For RhMo (WC type), we need the strain along [11-20] under uniaxial stress at which its volume per atom comes to 14.366 Å³ within 0.006 Å³. We find it with PET-OMAD-S runs in UPET. The available settings are 0, +0.75, +1.5 and +2.25 %, and runs are limited to these.

We start at 0 % and obtain 14.244 Å³. The value so far is too low. Since stretching a crystal usually gives it more volume, the next run uses +1.5 %, which gives 14.336 Å³. A straight line through the last two runs reaches the target at about +1.99 %. The nearest available setting is +2.25 %, which gives 14.364 Å³. Since this falls within the tolerance, no further run is needed.